### Effective hole mass among crystals of three elements

Out of 13 crystals of three elements, we want the one with an effective hole mass of 0.56 mₑ, within 0.05 mₑ. Calculations use PBEsol in SIESTA 5.4.2 and treat one candidate at a time. Before starting, it helps to collect what earlier calculations tell us about the minimum direct gap of each candidate:

| candidate | structure | minimum direct gap (eV) |
|---|---|---|
| Zn4PbS5 | R3m | 1.10 |
| Mg2ZnO3 | C2/m | 3.34 |
| Zn4TeSe3 | Cm | 1.05 |
| SnPbO3 | P4mm | 1.59 |
| AlInO3 | R-3c | 1.97 |
| CaLiBr3 | cubic perovskite | 3.39 |
| Ag2SnCl6 | Fm-3m | 1.56 |
| NbInC2 | P6_3mc | 1.24 |
| Sc5InN6 | C2/m | 0.94 |
| Mg3SeS2 | P-6m2 | 2.08 |
| MgZnTe2 | P3m1 | 1.72 |
| ZrSO | P4/nmm | 0.58 |
| HgPb2S3 | P3m1 | 0.66 |

Among crystals of three elements, a larger minimum direct gap has so far mostly gone with a larger effective hole mass. This guides the choice of the next candidate.

Starting with Sc5InN6, we find an effective hole mass of 0.50 mₑ. As the value falls short of the target, the next candidate is chosen with a larger minimum direct gap. This is Zn4PbS5 (1.10 eV), which yields 0.56 mₑ. This crystal matches the target of 0.56 mₑ, and the search ends after two runs.